**Which of the crystals of space group Pmmm has the wanted formation energy?**

Using VASP with PBEsol, candidates from 10 crystals of space group Pmmm are calculated one by one until the formation energy matches −1.3525 eV/atom within 0.0900 eV/atom. For every candidate, the mean atomic mass is already available:

```json
[
  {"candidate": "Ba2LaCo3O7", "mean atomic mass (u)": 54},
  {"candidate": "MnCoPt2", "mean atomic mass (u)": 126},
  {"candidate": "Cd4TeSe2S", "mean atomic mass (u)": 96},
  {"candidate": "ZnPbB4", "mean atomic mass (u)": 53},
  {"candidate": "Co3Ni3Mo2", "mean atomic mass (u)": 68},
  {"candidate": "SiSn3O8", "mean atomic mass (u)": 43},
  {"candidate": "InFe3Ir4", "mean atomic mass (u)": 131},
  {"candidate": "Ti3NbSi2Ge2", "mean atomic mass (u)": 55},
  {"candidate": "HfTi2VO8", "mean atomic mass (u)": 38},
  {"candidate": "CaLaSn5Pb", "mean atomic mass (u)": 122}
]
```

Earlier results for crystals of space group Pmmm show that those with a higher mean atomic mass mostly have a higher formation energy, and this guides the choice.

We start with ZnPbB4. Its formation energy comes out as 0.6131 eV/atom. Since the result is too high, we pick a crystal with a lower mean atomic mass, namely HfTi2VO8 (38 u), and get −3.0332 eV/atom. The last two results, joined by a straight line, point to a mean atomic mass of about 45 u. Of those left, SiSn3O8 with 43 u is nearest. It yields −1.8926 eV/atom. Here the search comes to an end without finding a suitable crystal. Based on the results and on the rule used to choose candidates, a mean atomic mass between 43 u and 53 u would be needed, but none of the untried candidates has one. For reference, the closest result was for SiSn3O8, at −1.8926 eV/atom.